This section asks one question. What strain along [11-20] under uniaxial stress gives CoCl2 (R-3m) a uniaxial stress of 0.877 GPa, within 0.090 GPa? Runs with rVV10 in the unnamed plane-wave code settle it. The calculations can be done at -1.6, -0.8, +0.8 and +1.6 % only.

We start at +0.8 %. The result is 0.427 GPa. A value that is too low calls for a change of setting. Since more stretching needs more tensile stress, the change went toward +1.6 %. This gave 0.842 GPa. This matches the target within the tolerance, so the search ends after two runs.